For Ru (hcp), which strain along [11-20] under uniaxial stress gives a uniaxial stress of -4.56 GPa? A result within 0.80 GPa counts. We find out with PBEsol in VASP 6.6.1. The calculations can be done at -1.5, -0.75, +0.75 and +1.5 %. No other settings are available.

We start at +0.75 %. The result is 3.97 GPa.

With the value too high, we look to what we know: more stretching needs more tensile stress. This points to -0.75 %, which gives -4.25 GPa. Good, that is within the tolerance. No more runs are needed.